The question is which biaxial strain in the (10-10) plane gives ZnO (wurtzite) a density of 5.685 g/cm³, within 0.010 g/cm³. It is answered by calculations with PET-OMat-S+D3(BJ), carried out in UPET. Calculations are available only at the following settings: -2.4, -1.2, 0, +1.2 and +2.4 %.

Starting at −1.2 %, the result is 5.629 g/cm³. Because stretching a crystal usually lowers its density, a value that is too low points the search towards −2.4 %, where the result is 5.689 g/cm³. This value is acceptable, being within the tolerance, and the search concludes with two runs in all.